**A step-by-step search among crystals of space group P6/mmm for a target Drude plasma energy**

In this example we search among 12 crystals of space group P6/mmm. The goal is a Drude plasma energy of 10.530 eV, within 0.200 eV. We run PBE calculations in Quantum ESPRESSO 7.5, one candidate after another.

We already know the Fermi velocity for every candidate from earlier calculations. Here they are.

| candidate | mean Fermi velocity (×10⁵ m/s) |
|---|---|
| ZrAl2 | 6.21 |
| CrB2 | 2.99 |
| BaAu2 | 7.09 |
| VB2 | 4.84 |
| AlP2 | 11.30 |
| Al | 14.14 |
| ScB2 | 5.96 |
| MgB2 | 8.30 |
| TlBi2 | 10.14 |
| TaB2 | 8.46 |
| YB2 | 6.04 |
| HgBi2 | 9.58 |

The Fermi velocity is a good guide here. For crystals of space group P6/mmm, earlier results show that a higher Fermi velocity mostly means a higher Drude plasma energy. We choose candidates with this in mind.

Our first choice is ScB2. For it we obtain 5.534 eV. The result is below what we want. We turn to AlP2, which has a higher Fermi velocity of 11.30 ×10⁵ m/s. Its calculation gives 10.548 eV. That is a match. The crystal meets the target of 10.530 eV, and the search ends after two runs.